Mg4ZnO5 (R-3m): control of the strain normal to the plane by variation of the biaxial strain in the (10-10) plane

Runs at different values of the biaxial strain in the (10-10) plane were performed with rigid-ion Morse in LAMMPS in order to bring the strain normal to the plane of Mg4ZnO5 (R-3m) to -0.926 %, within 0.200 %. Runs can be carried out at -3, -1.5, +1.5 and +3 % and at no other settings.

The search is started at -1.5 %, which yields 1.018 %. It is known that a crystal that is stretched in a plane usually gets thinner across it. With the value so far too high, +3 % was therefore calculated next, giving -1.847 %.

A linear estimate from the last two runs places the target at about +1.6 %. The calculation is therefore performed at +1.5 %, the closest available setting, and yields -0.955 %. This result meets the target within the tolerance. The search was accordingly concluded, three runs having been made in all.